### Screening crystals that contain germanium for a crystal with a given band gap

Target: a band gap of 4.445 eV, with a tolerance of 0.100 eV. Candidates: 13 crystals that contain germanium. Each is calculated in turn with PBEsol in SIESTA. Before these calculations, the structures were relaxed with r2SCAN.

The mean atomic masses of all candidates are available beforehand and listed here:

\begin{tabular}{lrr}
\hline
candidate & structure & mean atomic mass (u) \\
\hline
Sc4Au4Ge3Sn & P-43m & 108.69 \\
Si7Ge & P-43m & 33.65 \\
HfTaGeO6 & Imm2 & 58.67 \\
Pt6Si2Ge & P-6 & 144.36 \\
Si2GeSnO8 & C2 & 31.29 \\
ScAuGe & half-Heusler & 104.85 \\
MgGeO3 & Cm & 28.99 \\
Fe3Ge & P6\_3/mmc & 60.04 \\
Sr2AlGaGe2 & Pmm2 & 69.53 \\
NiPdGe & P-62m & 79.25 \\
SiGeO4 & P312 & 27.45 \\
Zr3Ge3N8 & R3 & 43.12 \\
NbWSi2Ge2 & C2/m & 79.70 \\
\hline
\end{tabular}

The choice is guided by earlier results for crystals that contain germanium, where a higher mean atomic mass mostly went along with a smaller band gap. For Zr3Ge3N8, the first crystal calculated, the band gap is 2.141 eV. The result is below the target, which points to a crystal with a lower mean atomic mass. For SiGeO4, with a mean atomic mass of 27.45 u, the value obtained is 4.391 eV. The result is close enough to 4.445 eV, so we have found the crystal we were after.